Calculations with HSE06@PBE in GPAW, one candidate at a time, are used to find which of 10 crystals that contain aluminium has a band gap of 4.674 eV, allowing 0.100 eV. The geometry of each crystal came from an earlier relaxation with r2SCAN, a method other than the one used for the values here. What is known beforehand is the mean atomic mass of each crystal, listed in the table below.

```json
[
  {"candidate": "Al3Sb2As", "structure": "Cm", "mean atomic mass (u)": 67},
  {"candidate": "Al2SbAs", "structure": "P3m1", "mean atomic mass (u)": 63},
  {"candidate": "AlIn3AsP3", "structure": "Cm", "mean atomic mass (u)": 67},
  {"candidate": "Al3GaCd2S8", "structure": "C2", "mean atomic mass (u)": 45},
  {"candidate": "AlGa3Sb2As2", "structure": "Pmm2", "mean atomic mass (u)": 79},
  {"candidate": "Ba3AlPO7", "structure": "P6_3mc", "mean atomic mass (u)": 48},
  {"candidate": "ZrAl2PbO6", "structure": "R32", "mean atomic mass (u)": 45},
  {"candidate": "NbAlO4", "structure": "P-1", "mean atomic mass (u)": 31},
  {"candidate": "Al3GaIn4N8", "structure": "P3m1", "mean atomic mass (u)": 45},
  {"candidate": "AlInCdTe2S2", "structure": "C2", "mean atomic mass (u)": 82}
]
```

In earlier calculations on crystals that contain aluminium, a higher mean atomic mass has mostly been accompanied by a smaller band gap, which gives the search a sensible direction. First in line is Al3GaIn4N8, with a calculated band gap of 1.561 eV. The value lies below the target. A lower mean atomic mass is needed, and NbAlO4, with 31 u, gives 4.712 eV. The search ends with NbAlO4, which gives 4.712 eV, close enough to 4.674 eV, after two runs in all.